The goal is an elastic constant C44 of 120.1 GPa, within 3.0 GPa, among 13 crystals of space group I-4m2. We calculate candidates one by one with PET-OMAD-S in UPET.

The table below lists the volume per atom of each candidate from earlier calculations.

| candidate | volume per atom (Å³) |
|---|---|
| Si5Sn | 22.1 |
| In3SbAs2 | 30.3 |
| In2CuAsTe2 | 29.3 |
| La3Ge2N3O4 | 12.6 |
| Sc2AlGa2N5 | 12.3 |
| Al3SbAs2 | 24.9 |
| NbNiRuSi2 | 13.7 |
| Mg5Se2S3 | 23.9 |
| MgZn2Te3 | 29.7 |
| TiTa2NbC4 | 10.7 |
| Ga3SbAs2 | 24.6 |
| ZnCd2Te3 | 32.1 |
| AlGa2As2P | 21.9 |

For crystals of space group I-4m2, earlier results link a larger volume per atom to a lower elastic constant C44 in most cases, and we pick candidates accordingly.

First comes In2CuAsTe2, with a result of 28.2 GPa. Too low, so we pick TiTa2NbC4, with a smaller volume per atom of 10.7 Å³, and get 118.8 GPa. The search therefore ends with this crystal as the one we are looking for.